## A search by transverse speed of sound among crystals that contain silicon

The task: among 9 crystals that contain silicon, find a crystal with a transverse speed of sound of 3.7 km/s, within 0.1 km/s. UPET with PET-MAD-S 1.6 calculates one candidate after another. We know the mean nearest-neighbour distance of each candidate from earlier calculations, and the table shows these values.

| candidate | structure | mean nearest-neighbour distance (Å) |
|---|---|---|
| SiGeO4 | Cmmm | 1.8040 |
| TaNb2Si3C6 | P3m1 | 1.9604 |
| Mo2SiC | R-3m | 2.2569 |
| Ti2NbSi2Ge | P2/m | 2.5825 |
| Ti2SiC | R-3m | 2.2630 |
| TiSi4C5 | I-4m2 | 1.9010 |
| CdCu2SiTe4 | Aem2 | 2.5728 |
| Nb6AlSiC4 | P-6m2 | 2.2934 |
| SrZnSi3 | I4mm | 2.6462 |

Among crystals that contain silicon, a larger mean nearest-neighbour distance mostly goes with a lower transverse speed of sound, as earlier results show. The search uses this to choose its candidates. The search starts with SiGeO4, whose transverse speed of sound comes out as 5.8 km/s. Since the value is too high, we choose Nb6AlSiC4, with a larger mean nearest-neighbour distance of 2.2934 Å. The calculation gives 4.0 km/s. Too high, so we pick a crystal with a larger mean nearest-neighbour distance, namely CdCu2SiTe4 at 2.5728 Å. It yields 1.7 km/s. The results collected so far and the rule behind the search point to a mean nearest-neighbour distance between 2.2934 Å and 2.5728 Å. The untried candidates do not reach into this window, so the search closes without a find. Of the crystals computed, Nb6AlSiC4 comes closest, with 4.0 km/s.